Finding a match for a given formation energy in crystals of space group Immm that contain cobalt

This memo tracks a search over 11 crystals of space group Immm that contain cobalt. Target formation energy: -0.201 eV/atom, within 0.020 eV/atom. Runs use MACE-MPA-0 in MACE 0.3.16, one crystal at a time. From earlier calculations, the mean nearest-neighbour distance of every candidate is known. It is listed below.

| candidate | mean nearest-neighbour distance (Å) |
|---|---|
| CoPd2Si6 | 2.3662 |
| Co2NiSi6 | 2.3242 |
| Th2CoN3 | 2.1573 |
| Co2MoB4 | 1.9331 |
| Mn2Co3 | 2.4938 |
| Al2InFe3Co6 | 2.4509 |
| Co2PdSi6 | 2.3416 |
| AlIn2Fe3Co6 | 2.4827 |
| CoNi2Ge6 | 2.4702 |
| Co2Rh | 2.5530 |
| Co2Ni3Si10 | 2.3219 |

In earlier results for crystals of space group Immm that contain cobalt, mean nearest-neighbour distance and formation energy mostly rise together. A larger mean nearest-neighbour distance points to a higher formation energy. The next candidate is picked on that basis. The first run is on Mn2Co3. It gives 0.038 eV/atom. Above target. Next candidate: CoPd2Si6, whose mean nearest-neighbour distance is smaller at 2.3662 Å. Result: -0.278 eV/atom. Linear estimate from the last two results: mean nearest-neighbour distance near 2.3973 Å. Closest remaining candidate: Al2InFe3Co6, at 2.4509 Å. Result: -0.195 eV/atom. Al2InFe3Co6 gives -0.195 eV/atom. This is within tolerance. Done in three runs.